### Searching among point defects in crystals that contain indium for a particular change in volume per atom

Among 12 point defects in crystals that contain indium, I looked for a change in volume per atom of -0.7 % to within 0.1 %, calculating one candidate at a time with PBE+D3(BJ) in GPAW 26.7.0.

The table below lists the distance to the site's neighbours for every candidate, taken from earlier calculations.

\begin{tabular}{lrrr}
\hline
candidate & crystal structure & defect & mean distance to neighbours (Å) \\
\hline
In4TeSe2S & P3m1 & 25\% P & 2.50 \\
GaIn3Se3S & P3m1 & Sb-doped, cell of 32 atoms & 2.61 \\
In2SeS & P-6m2 & Cd-doped, cell of 32 atoms & 2.66 \\
Ga6In2Te3Se5 & P3m1 & 5.56\% Sn & 2.82 \\
Ga3InTeSe3 & P3m1 & 8.33\% Bi & 2.69 \\
In2Te3 & R-3m & As-doped, cell of 35 atoms & 2.93 \\
GaIn3Se2S2 & P3m1 & Zn-doped, −3\% biaxial strain in the (0001) plane, cell of 32 atoms & 2.48 \\
Ga2In2TeSe3 & P3m1 & Hg-doped, cell of 32 atoms & 2.66 \\
Ga2In2SeS3 & P3m1 & Zn-doped, +1.5\% biaxial strain in the (0001) plane, cell of 32 atoms & 2.48 \\
GaIn3Se4 & P3m1 & 16.7\% Ge & 2.52 \\
GaIn3TeSe3 & P3m1 & Ge-doped, cell of 32 atoms & 2.71 \\
Ga4In4Se7S & P3m1 & 25\% Zn & 2.41 \\
\hline
\end{tabular}

In earlier results for point defects in crystals that contain indium, a larger distance to the site's neighbours is mostly paired with a larger change in volume per atom. I used that pattern to decide which candidate to try. I started with Zn-doped GaIn3Se2S2, which gives -1.7 %. Falling short of the target, I turned to a crystal with a larger distance to the site's neighbours, Cd-doped In2SeS at 2.66 Å. It gives -0.5 %. The linear estimate from the last two results is a distance to the site's neighbours of about 2.63 Å. Sb-doped GaIn3Se3S, with 2.61 Å, is nearest among those left and gives 0.8 %. With Sb-doped GaIn3Se3S, the value went the wrong way despite the rule of thumb. Clearly the distance to the site's neighbours is not the whole story, and the search continues. Since the value is too high, I chose In4TeSe2S with 25% P, with a distance to the site's neighbours of 2.50 Å, which is smaller. The result is -1.1 %. By a straight line through the last two points, the target should lie at a distance to the site's neighbours near 2.52 Å. I chose GaIn3Se4 with 16.7% Ge (2.52 Å) and got -0.7 %. That value is what I was looking for, so the search ends with this crystal.